### La4TeSO4 (Cmmm): finding the biaxial strain in the (100) plane that gives a target density

To find the biaxial strain in the (100) plane at which La4TeSO4 (Cmmm) has a density of 6.355 g/cm³, within 0.010 g/cm³, a series of PBEsol calculations was run in the unnamed plane-wave code. Only the settings -0.8, 0, +0.8 and +1.6 % were available for the runs.

The search begins at +0.8 %, with a result of 6.252 g/cm³.

At this point the result is too low. It is known that stretching a crystal usually lowers its density. This points the search toward 0 %, where the value is 6.322 g/cm³.

Moving on in the same direction, the next run at -0.8 % yields 6.394 g/cm³, as the previous step was not large enough.

Both neighbouring settings, -0.8 % and 0 %, miss the tolerance, although the target of 6.355 g/cm³ lies between their results. The search therefore reports 0 % as the closest, with 6.322 g/cm³. Interpolating linearly between the two results gives an estimate of about -0.37 %.